Minimum direct gap of InP (wurtzite) as a function of thickness of a film with (10-10) faces

Target: a minimum direct gap of 1.423 eV ± 0.040 eV for InP (wurtzite), by adjusting the thickness of a film with (10-10) faces. Calculations: PBE, SIESTA 5.4.2. Structures come from an earlier relaxation with LDA. Runs are restricted to 3.6, 7.1, 10.7 and 14.2 Å, and no other settings can be requested.

Starting at 14.2 Å, the result is 1.202 eV. 7.1 Å is tried next and gives 1.420 eV. It was the only direction left, because the first run used an extreme setting and its value was too low. This meets the target of 1.423 eV within tolerance, and the search ends after two runs in total.